One of 11 films with (101) faces is wanted with a work function of 3.38 eV, within 0.06 eV. Candidates are calculated one at a time with PBEsol, using the unnamed plane-wave code.

Previous calculations supply the starting point here, namely the mean nearest-neighbour distance of each candidate:

| candidate | crystal structure | film | mean nearest-neighbour distance (Å) |
|---|---|---|---|
| NiIrSn4(101) | P4/mmm | 3.6 Å | 2.66 |
| Ti4NbRu5(101) | P4/m | 8.4 Å | 2.51 |
| VO2(101) | P4_2/mnm | 9.5 Å | 1.79 |
| Th4ZnAg(101) | – | 9 Å, Zn at the surface | 3.01 |
| TlNi2SO(101) | – | 7 Å, O at the surface | 2.12 |
| BaMn2P2(101) | I4/mmm | 10.8 Å | 2.42 |
| V8Au(101) | I4/mmm | 8.7 Å | 2.41 |
| Al3Fe4(101) | I4/mmm | 8.7 Å | 2.42 |
| La2CdPd2(101) | P4/mbm | 3.5 Å | 2.74 |
| TlNi2S2(101) | I4/mmm | 10.7 Å | 2.32 |
| RbIn2Au4(101) | I4/mcm | 15.1 Å | 2.83 |

The choice is guided by a trend seen in earlier results for films with (101) faces: those with a larger mean nearest-neighbour distance mostly have a smaller work function. The calculation begins with V8Au(101) and returns 3.81 eV. Since the value is above the target, the search moves to a crystal with a larger mean nearest-neighbour distance, namely NiIrSn4(101) (2.66 Å), which gives 4.17 eV. With NiIrSn4(101), the value went the wrong way, which shows that the mean nearest-neighbour distance is not the only thing that matters. Even so, the search carries on. Since the value is above the target, the search moves to a crystal with a larger mean nearest-neighbour distance, namely Th4ZnAg(101) (3.01 Å), which gives 3.38 eV. The result sits close enough to the target to settle the matter, and the search ends with this crystal after three runs.